# Selecting from crystals of three elements by transverse speed of sound

I wanted to find which of 12 crystals of three elements has a transverse speed of sound of 3.279 km/s, within 0.100 km/s, calculating the transverse speed of sound for one candidate at a time with PBE in VASP. The volume per atom of each candidate is known from earlier calculations and is listed below.

```
candidate              volume per atom (Å³)
AlAgTe2 (P-3m1)                      25.387
TaCu2Ru (P4/mmm)                     13.967
BaNa2S2 (P-3m1)                      27.390
HfWO4 (P4/mmm)                       10.479
MgZnO2 (P-4m2)                       12.270
CdPbSe2 (P4/mmm)                     26.986
GaIn3Bi4 (P-43m)                     38.505
Li2ZrN2 (P-3m1)                      10.232
Sc3GaC (Pm-3m)                       18.020
AgSbO3 (Fd-3m)                       14.155
GaAlN2 (R-3m)                         9.089
LiMgBi (half-Heusler)                23.496
```

Earlier results for crystals of three elements link the two properties: a larger volume per atom mostly means a lower transverse speed of sound. I pick the candidate accordingly.

I began with LiMgBi, whose transverse speed of sound I calculated as 1.627 km/s. The result is below the target. Next came MgZnO2, with a smaller volume per atom of 12.270 Å³, which gave 3.260 km/s. This is the crystal the search was meant to find, and no further candidates need checking.